## Change in volume per atom across point defects in crystals that contain arsenic: finding a match to the target

Among 14 point defects in crystals that contain arsenic, I looked for one with a change in volume per atom of -3.1 % (within 0.1 %), calculating the candidates one after another with PET-OMAD-S in UPET. Earlier calculations already give the distance to the site's neighbours for every candidate, as listed here:

```
candidate     crystal structure                      defect  mean distance to neighbours (Å)
AlGaAsN                    P3m1  Cd-doped, cell of 36 atoms                           2.3911
Al2Ga2Sb2AsP                 Pm                    12.5% Si                           2.5006
Ga2SbAs                    P3m1  Se-doped, cell of 36 atoms                           2.6058
Ga5Sb4As                    R3m                    6.25% Te                           2.7273
Ga5Sb3As2                   R3m  Sn-doped, cell of 30 atoms                           2.5826
AgAsPI                     Pmm2  Si-doped, cell of 32 atoms                           2.3114
Nb6AsP5                      C2   W-doped, cell of 60 atoms                           2.4999
BeSnAs2                   I-42d                      10% In                           2.6155
Ga3As2P                  P6_3mc  In-doped, cell of 36 atoms                           2.5819
Ga3AgAs2Se2               P-4m2  Ca-doped, cell of 32 atoms                           2.7772
TaNbAsP                      Cm                    16.7% Si                           2.5510
AlGa2As2N                  Imm2  Sn-doped, cell of 30 atoms                           2.5424
Ga3AlAs4                  P-43m   B-doped, cell of 32 atoms                           2.1433
GaInAsP                      Cm  Zn-doped, cell of 36 atoms                           2.3755
```

For point defects in crystals that contain arsenic, earlier results show that the change in volume per atom is mostly larger where the distance to the site's neighbours is larger, so the search follows that trend.

1. Sn-doped AlGa2As2N was calculated first and gives a change in volume per atom of 1.7 %.
2. As the result lies above the target, the search continues with B-doped Ga3AlAs4, where the distance to the site's neighbours is smaller at 2.1433 Å, and obtains -3.1 %.

This crystal fits the requirement, so no further candidates need to be checked.